Below, the biaxial strain in the (0001) plane is varied for Ba2TlPCl2 (P-6m2) until its band gap lies within 0.010 eV of 0.423 eV. The calculations were done in VASP with PBEsol. Results can be looked up for the settings 0, +1.5, +3 and +4.5 %, but not for any intermediate setting.

A first calculation at 0 % yields 0.607 eV.

With the first run at the edge of the range and its value too high, there is just one direction left. We continue with +3 % and obtain 0.420 eV.

This is within the tolerance, so the search stops here.